This section reports on a search among 12 crystals of space group F-43m for one with an elastic constant C11 of 69 GPa, with a tolerance of 10 GPa. Each candidate is calculated in turn with MACE-MPA-0 in MACE. Earlier calculations give the following values of the volume per atom for the candidates.

```
candidate  volume per atom (Å³)
AlNiCuRu                   12.5
RbIO4                      24.9
LiGaIr4O8                  11.3
MgAg4Sn                    20.5
AlCoCuIr                   12.8
TiGaFeCo                   12.3
ScTaIr6B                   14.3
SiGe6O8                    16.0
GeCO4                      15.3
CaGa5                      20.3
AlCoCuRu                   12.7
TiTaIr4                    16.0
```

Within crystals of space group F-43m, earlier results suggest that the elastic constant C11 is mostly lower where the volume per atom is larger. The candidates are chosen with this in mind.

The search started from GeCO4, for which the calculated elastic constant C11 is 161 GPa. Because the result is too high, a candidate with a larger volume per atom followed, namely SiGe6O8 with 16.0 Å³. The calculated value is 67 GPa. This crystal meets the requirement, and the search is accordingly closed.